I search 13 crystals of space group R-3m for a formation energy of -0.9217 eV/atom ± 0.0500 eV/atom, calculating one candidate after another with PW91 in VASP. The table below lists the volume per atom of every candidate, taken from earlier calculations.

| candidate | volume per atom (Å³) |
|---|---|
| CoPd | 13.39 |
| LaCu2Si | 18.83 |
| MgPbSe2 | 25.35 |
| NbMo | 17.51 |
| Cs2Sc2SO3 | 27.67 |
| AlMo | 15.71 |
| LaPd2Si | 20.44 |
| LaPt2Si | 20.67 |
| LaCo2Si | 17.43 |
| ZrWN2 | 11.13 |
| LaNi2Si | 17.64 |
| MgCdSe2 | 22.35 |
| AgMo | 16.59 |

Earlier results for crystals of space group R-3m show that those with a larger volume per atom mostly have a lower formation energy. I use this to guide the choice.

Starting with LaCu2Si, I obtain -0.3920 eV/atom.

Above the target, so the next candidate should have a larger volume per atom. MgCdSe2, at 22.35 Å³, gives -0.8651 eV/atom.

That is too high, so I turn to a crystal with a larger volume per atom: MgPbSe2, at 25.35 Å³. It gives -0.8978 eV/atom.

It matches the target of -0.9217 eV/atom, and I stop after three runs.